This entry determines, by calculations with PBEsol in VASP 6.6.1, the pressure that brings the maximum atomic spin moment of CoPd3 (P4/mmm) to 2.057 μB within 0.005 μB. The settings open to calculation are restricted to 0, 4, 8 and 16 GPa.

The initial run is made at 16 GPa and gives 1.951 μB. The search began at the end of the range. That first value was too low. So the remaining settings all lie on one side. Next comes 4 GPa, which gives 2.027 μB.

Drawing a straight line through the two latest results gives roughly -0.7 GPa. The run is made at 0 GPa, the nearest available, and returns 2.054 μB. That result lies within the tolerance, and the search is complete.